We want the lattice parameter a of SnPbTeSe (R3m) to come to 4.2834 Å, within 0.0030 Å, and ask which pressure achieves this. The answer comes from LDA calculations in GPAW. Only the settings 0, 1, 2 and 3 GPa are open to calculation, and no values in between can be tried.

The first run, at 0 GPa, gives 4.3327 Å.

So far the value is too high. Physics gives a clear hint here: pressure usually shortens the lattice parameters. Following that hint, we move to 2 GPa and obtain 4.2844 Å. We have our answer: 2 GPa, giving 4.2844 Å. It took two runs to get there.